# Tuning YClO (P4/nmm) to a chosen band gap by varying the biaxial strain in the (001) plane

Using GPAW with HSE06@PBE, we search for the biaxial strain in the (001) plane at which YClO (P4/nmm) has a band gap of 6.472 eV, to within 0.009 eV. Before these calculations, all structures had been relaxed with PBEsol. Runs can be done at -1.5, 0, +1.5 and +3 %, but not at any setting in between or beyond.

The search begins at +3 %, with a result of 6.644 eV. Starting at one end of the range gave a value above what we want. From here the search can only go one way, so we try +1.5 %. The result is 6.598 eV. A linear estimate from the last two runs points to about -2.6 %. We use -1.5 %, the nearest setting we can run, and obtain 6.469 eV. This result is close enough, so no further runs are needed.